It is to be determined at which pressure the density of Os2B3C (Pmn2_1) is 13.36 g/cm³, with a tolerance of 0.02 g/cm³. PBE calculations in VASP 6.6.1 are used for this. For this question, results can be obtained at 0, 4, 8 and 12 GPa only.

A first run was made at 0 GPa, giving 12.88 g/cm³. With the value so far being too low, the search is moved towards 4 GPa, because pressure raises the density. This run gives 13.04 g/cm³.

A straight line through the last two runs reaches the target at about 12.0 GPa. The nearest available setting, 12 GPa, was run next and gave 13.35 g/cm³. The value is accepted, since it falls within the tolerance of the target. The search ends after three runs.